### Which biaxial strain in the (001) plane brings the minimum direct gap of Ge4Se3S (Pm) to a set value

We look for the biaxial strain in the (001) plane that brings the minimum direct gap of Ge4Se3S (Pm) to 0.75 eV, allowing a deviation of 0.02 eV. The runs are rev-vdW-DF2 calculations carried out in VASP. Here the available settings are -2.4, -1.6, -0.8 and 0 %, and results exist for no others.

We begin at -2.4 % and obtain 0.62 eV.
We started at one end of the available settings, and the value there is too low. Only the settings on the opposite side can help, so the next run uses -1.6 % and yields 0.74 eV.
This meets the target of 0.75 eV within the tolerance, which ends the search.